# A search over biaxial strain in the (100) plane for a chosen minimum optical phonon frequency of Al2CoNi (P4/mmm)

Calculations with LDA in CP2K were used to determine at which biaxial strain in the (100) plane the minimum optical phonon frequency of Al2CoNi (P4/mmm) came to 185.2 cm⁻¹, within 0.9 cm⁻¹. Runs were possible at -1.2, 0, +1.2 and +2.4 % and at no intermediate or further settings.

At 0 %, the first run gave 192.1 cm⁻¹.

Too high a value had been obtained, and with only one run the direction was unclear. At +1.2 %, the second run gave 185.4 cm⁻¹.

This was within the tolerance, and the search ended there.